# WMoS4 (P-6m2): adjusting the pressure to set the lattice parameter a

The question is at which pressure the lattice parameter a of WMoS4 (P-6m2) reaches 3.1130 Å, within 0.0006 Å. I answered it with PET-OMAD-S+D3(BJ) calculations in UPET. The set of possible settings is fixed: 0, 0.5, 1 and 1.5 GPa.

At 1 GPa, the first calculation gives 3.1057 Å.

So far the value is too low. The next setting follows from the fact that pressure usually shortens the lattice parameters, which points to 0 GPa. Its result is 3.1134 Å.

This is close enough to 3.1130 Å, and the search ends after two runs.